### Finding a crystal with a set density among crystals that contain sulfur

Which of 15 crystals that contain sulfur had a density of 4.7 g/cm³, within 0.1 g/cm³? We calculated one candidate after another with HSE06 in VASP 6.6.1.

For guidance, the mean atomic mass was already available for every candidate, as listed.

| candidate | mean atomic mass (u) |
|---|---|
| YCuS2 (R-3m) | 54.14 |
| GaCuS2 (R-3m) | 49.35 |
| MgZnS2 (P-4m2) | 38.45 |
| BeAg2SiS4 (C2) | 47.63 |
| SnS (rock salt) | 75.38 |
| Sn2SeS3 (R-3m) | 68.76 |
| KNbS3 (cubic perovskite) | 45.64 |
| InTlAg2S4 (I-4) | 82.90 |
| Cu2HgSnSe3S (Cm) | 89.42 |
| LiTaS3 (R3c) | 56.81 |
| Ga4Te2Se3S (Cm) | 80.31 |
| GaCuS2 (I-42d) | 49.35 |
| ZnAl4As4S (R3m) | 50.51 |
| GaInS3 (Cc) | 56.14 |
| AlGaTeS2 (Pmm2) | 57.69 |

We relied on a trend seen earlier for crystals that contain sulfur, where those with a higher mean atomic mass mostly also had a higher density. We started with GaCuS2 (R-3m), which gave 4.2 g/cm³. Too low: the next choice was AlGaTeS2, whose mean atomic mass was higher at 57.69 u. The result was 3.7 g/cm³. For AlGaTeS2, the value went the wrong way, which showed that the mean atomic mass was not the only factor. We carried on. To bring the value up, we picked SnS, with a higher mean atomic mass of 75.38 u, and obtained 5.1 g/cm³. From a straight line through the two latest results, the target lay near a mean atomic mass of 70.33 u. We took Sn2SeS3, at 68.76 u, and obtained 4.7 g/cm³. It met the target of 4.7 g/cm³, so no further crystals were examined.